Calculations with LDA, carried out in Quantum ESPRESSO, were used to determine the biaxial strain in its plane at which the density of states near the Fermi level of VClO (single layer) equals 1.05 states/eV per atom within 0.01 states/eV per atom. Structural relaxation was carried out separately, with PBEsol, before the properties were computed. The search is restricted to the computed settings, namely -2.4, -1.2, 0, +1.2 and +2.4 %.

The run at 0 %, the first of the series, gives 0.88 states/eV per atom.

The value is too low, and a single point does not indicate the direction of change. A second run at +2.4 % gives 0.84 states/eV per atom.

As the previous step increased the distance from the target, the next run is at -1.2 %, on the opposite side. It yields 0.94 states/eV per atom.

The change was in the correct direction but too small, so the search continues to -2.4 %, which gives 1.05 states/eV per atom.

The result is close enough to 1.05 states/eV per atom, so no further runs are needed. The search took four runs.